Using PBEsol in VASP, we determined the biaxial strain in the (010) plane required for the mean nearest-neighbour distance of AlGa2InSbAs3 (Pmm2) to equal 2.470 Å within 0.002 Å. Runs are available at -4.5, -3, -1.5 and 0 % and at no other settings.

We began at 0 %, which yielded 2.508 Å. The current result was too high, and given that stretching a crystal usually moves its atoms apart, the appropriate next setting was −3 %. This run returned 2.484 Å. The last two results, joined by a straight line, point to about −4.7 %. A calculation at the nearest available setting, −4.5 %, gave 2.471 Å. With this value inside the tolerance, the search was concluded.